Objective: a lattice parameter a of 4.3369 Å ± 0.0010 Å for CrSi2 (P6_222), reached by adjusting the pressure. Method: r2SCAN, run in VASP 6.6.1. The search is confined to 0, 1.5, 3 and 4.5 GPa, since runs are possible at these settings only.

At 1.5 GPa, the first calculation yields 4.3561 Å.

The result so far is too high, and pressure usually shortens the lattice parameters. On that basis the search continues with 4.5 GPa, which returns 4.3366 Å. This is within tolerance of the target, and the search ends.